Biaxial strain in the (110) plane needed to reach a target density in Pt (fcc)

At which biaxial strain in the (110) plane does the density of Pt (fcc) reach 21.574 g/cm³, within 0.010 g/cm³? This is answered here by calculations with PBEsol in VASP 6.6.1. Calculations are available only at the following settings: -0.5, 0, +0.5 and +1 %.

The search starts at +0.5 %, and the value there is 21.482 g/cm³. The value so far is too low. Since stretching a crystal usually lowers its density, the next setting to try is 0 %, which gives 21.571 g/cm³. That result is close enough to the target of 21.574 g/cm³, and no further runs are needed.